# The strain along [100] under uniaxial stress at which Ti3TaSi4 (Pmmm) reaches a given transverse strain

At what strain along [100] under uniaxial stress does the transverse strain of Ti3TaSi4 (Pmmm) come to 0.38 %, within 0.07 %? This is answered by calculations with PET-OMAD-S, carried out in UPET 0.3.1. The data set contains runs for -1.6, -0.8, +0.8 and +1.6 %, and for no other settings.

The first setting tried is +1.6 %, and the result is -0.68 %.

So far the value is too low. It is known that a crystal that is stretched in one direction usually shrinks across it. This points to -0.8 % as the next setting, and the run there gives 0.35 %. That lies close enough to the target of 0.38 %, so no further runs are needed.